Among 8 crystals of space group I-4m2 that contain ruthenium, the one with a formation energy of -0.3371 eV/atom is to be found, to within 0.0200 eV/atom. The candidates are calculated one at a time in CP2K 2026.2 with PBE.

Each candidate has a known mean atomic mass, and these values are listed in the following table.

| candidate | mean atomic mass (u) |
|---|---|
| LaPdRuSn2 | 116.76 |
| HfPdRuSi2 | 88.43 |
| HfPtRuSi2 | 106.16 |
| TaAl2Ru | 84.00 |
| NbAl2Ru | 61.98 |
| VRuN | 55.34 |
| BaCuRuAs2 | 90.36 |
| HfNiRuSi2 | 78.88 |

The choice of candidates can be guided by earlier results for crystals of space group I-4m2 that contain ruthenium. In those, the formation energy was mostly lower when the mean atomic mass was higher.

1. To begin with, the formation energy of LaPdRuSn2 is calculated. It is -0.4280 eV/atom.
2. The result lies below the target. For this reason HfPtRuSi2 is taken next, as its mean atomic mass is lower (106.16 u). A value of -0.7824 eV/atom is obtained.
3. The rule of thumb does not hold for HfPtRuSi2: its result has moved away from the target. Other factors besides mean atomic mass must play a part, and the search is continued. A lower mean atomic mass should bring the value up, so VRuN is chosen, with 55.34 u. Its result is -0.3370 eV/atom.

This result lies within the tolerance, and the search among the crystals is stopped here after three runs.